# Search for a target band gap among crystals that contain phosphorus

The search seeks, among 14 crystals that contain phosphorus, one with a band gap of 1.38 eV to within 0.06 eV, calculating each candidate in turn with SCAN+rVV10 in VASP 6.6.1.

For each candidate, the mean nearest-neighbour distance from earlier calculations is as follows.

```
candidate           mean nearest-neighbour distance (Å)
Al3CuP2Te2 (P-4m2)                               2.4392
GaAu5P (P4/mmm)                                  2.6534
Al3AsP2 (P-4m2)                                  2.3840
CdGeP2 (I-42d)                                   2.3854
In2BiP (P-4m2)                                   2.6649
Zn2SiSnP4 (I-4)                                  2.3133
Ga3AsP2 (I-4m2)                                  2.3757
GaInSbP (P3m1)                                   2.5546
GaPd5P (P4/mmm)                                  2.4966
MoP (WC type)                                    2.4452
Al3CuP2Se2 (P-4m2)                               2.3725
In3AsP2 (P-4m2)                                  2.5642
Ca2MgPN (P4/mmm)                                 2.4002
AlGaPN (Pmc2_1)                                  2.0377
```

In earlier results for crystals that contain phosphorus, those with a larger mean nearest-neighbour distance mostly showed a smaller band gap. Candidates are chosen with this in mind.

Starting with CdGeP2, the result is 1.18 eV. Since the value is too low, Zn2SiSnP4 follows, with its smaller mean nearest-neighbour distance of 2.3133 Å. The result is 1.40 eV. This crystal is therefore the one sought, and the search ends.